# Finding a crystal with a set volume per atom among crystals that contain silver

Runs with PBE+D3(BJ) in VASP are used to find a crystal with a volume per atom of 30.95 Å³, within 0.30 Å³. There are 9 crystals that contain silver to choose from, and they are calculated one at a time.

The candidates and their known mean atomic mass are listed below.

```
candidate,structure,mean atomic mass (u)
AlAgCl4,C2/m,46
GaAgSb2Se5,P3m1,91
AgAuCl2O8,R3m,42
AgSbCl4,P-1,62
AlAgSeO,R3m,57
AgSbBr4,P3m1,92
AgPH2O2,C2/m,29
LiAgS,Cmcm,49
CuAgS,Cmcm,68
```

For crystals that contain silver, earlier results link mean atomic mass and volume per atom. A higher value of one mostly comes with a higher value of the other. The choice of candidates follows this.

1. Candidate 1 is GaAgSb2Se5, with a volume per atom of 23.28 Å³.
2. The value is below the target. The next candidate should have a higher mean atomic mass. AgSbBr4 has 92 u, and it gives 31.01 Å³.

This is within the tolerance. This crystal is the one sought.